Biaxial strain in the (0001) plane required for a target in-plane stress in WSe2 (P6_3/mmc)

Calculations with LDA in VASP determine the biaxial strain in the (0001) plane at which the in-plane stress of WSe2 (P6_3/mmc) comes to 2.30 GPa, within 0.50 GPa. The available settings are limited to -2, -1, +1 and +2 %.

Starting at +2 % gives a value of 4.57 GPa.

So far the value was too high. The next setting, +1 %, lies on the side indicated by the fact that more stretching needs more tensile stress. Its result was 2.37 GPa. The value is close enough to the target, so no further run is needed. The search took two runs.